I looked for the strain along [111] under uniaxial stress at which the mean nearest-neighbour distance of Si3SnC4 (P-43m) comes to 1.9402 Å, within 0.0003 Å, using PBEsol in VASP. Settings other than -1, -0.5, 0, +0.5 and +1 % cannot be run.

I started at 0 %, which gives 1.9386 Å. The value so far is too low. Since stretching a crystal usually moves its atoms apart, the next run was +0.5 %, which gave 1.9395 Å. The linear estimate from the last two runs is about +0.89 %. The closest setting available is +1 %, giving 1.9403 Å. That is within the tolerance of the target, so the search ends here.